Screening crystals that contain barium for a target formation energy

Out of 10 crystals that contain barium, we want the one with a formation energy of -2.8613 eV/atom, within 0.0900 eV/atom. Calculations use PBE in Quantum ESPRESSO and treat one candidate at a time.

The volume per atom of every candidate is already known from previous calculations. The values are collected here:

| candidate | structure | volume per atom (Å³) |
|---|---|---|
| BaTiO3 | R3m | 13.5 |
| Ba2ScNbO6 | Fm-3m | 14.3 |
| Ba3SrSc2Nb2O12 | P4mm | 14.2 |
| Ba2ZnBiAs | Ima2 | 34.8 |
| BaMgAs | I4/mmm | 31.9 |
| BaSc2HfO6 | R32 | 13.5 |
| Ba2ScNbO6 | P4/mmm | 14.3 |
| Ba4NaSb3O | I4/mcm | 35.6 |
| Ba2NbAlO6 | P4/mmm | 13.2 |
| Ba3HfO5 | I4/mcm | 19.3 |

Earlier results for crystals that contain barium show that those with a larger volume per atom mostly have a higher formation energy. We use this to decide which candidate to try next. Starting with BaTiO3, we find a formation energy of -3.1011 eV/atom. As the value falls short of the target, the next candidate is chosen with a larger volume per atom. This is Ba2ScNbO6 (P4/mmm) (14.3 Å³), which yields -3.0662 eV/atom. The result is below target, so Ba3HfO5, with a larger volume per atom of 19.3 Å³, is next. It gives -2.8685 eV/atom. The search ends here, since this is the crystal we wanted.